Finding a crystal with a set density among crystals that contain silicon

Using PBEsol in the unnamed plane-wave code, I calculate the density of one candidate at a time, looking among 9 crystals that contain silicon for a value of 2.3 g/cm³ within 0.4 g/cm³. Below, I list the known mean atomic mass of every candidate.

```
candidate      structure  mean atomic mass (u)
Si3SnO8              R3m                    28
NiPd2Si6          I4/mmm                    49
Zr2Si3Ge5          I-4m2                    63
CoPtSi      half-Heusler                    94
SiGeSn2O8             C2                    39
V3Ni4Si               Pm                    52
WSiN2               P3m1                    60
RuWSi              P-62m                   104
Mg2Si2AsP3            C2                    34
```

Among crystals that contain silicon, a higher mean atomic mass has mostly gone with a higher density in earlier results. This guides which candidate I try next. First, NiPd2Si6: 5.5 g/cm³. Too high. I pick Si3SnO8, with a lower mean atomic mass of 28 u, and get 2.3 g/cm³. The result is close enough to 2.3 g/cm³. I take this crystal as the answer.